Problem: which of 12 crystals with the half-Heusler structure that contain antimony has a formation energy of -0.882 eV/atom, within 0.040 eV/atom? The formation energy is calculated with r2SCAN in the unnamed code, one candidate at a time. Earlier calculations give the following values of volume per atom for the candidates.

| candidate | volume per atom (Å³) |
|---|---|
| ZnNiSb | 16.957 |
| YPtSb | 23.791 |
| ScNiSb | 18.708 |
| InNiSb | 20.031 |
| HfRhSb | 20.496 |
| MgNiSb | 18.300 |
| NbFeSb | 17.329 |
| FeNiSb | 16.627 |
| NiSnSb | 20.911 |
| HoNiSb | 21.162 |
| DyNiSb | 21.086 |
| MnNiSb | 17.021 |

Since earlier results for crystals with the half-Heusler structure that contain antimony mostly pair a larger volume per atom with a lower formation energy, this trend directs the search.

1. Starting with ZnNiSb, the result is -0.239 eV/atom.
2. Since the value is too high, the search moves to a larger volume per atom. The choice is InNiSb (20.031 Å³), which gives -0.182 eV/atom.
3. Contrary to expectation, the value for InNiSb lies further from the target. Clearly more than volume per atom matters, so the search goes on. To bring the value down, YPtSb is taken next, since its volume per atom is larger (23.791 Å³). The result is -1.369 eV/atom.
4. Below the target: a smaller volume per atom is needed, and DyNiSb, at 21.086 Å³, gives -0.802 eV/atom.
5. Drawing a straight line through the last two results gives a volume per atom of about 21.468 Å³ for the target. Next, then, is HoNiSb (21.162 Å³), with -0.876 eV/atom.

This is the crystal that was looked for, so the search ends here.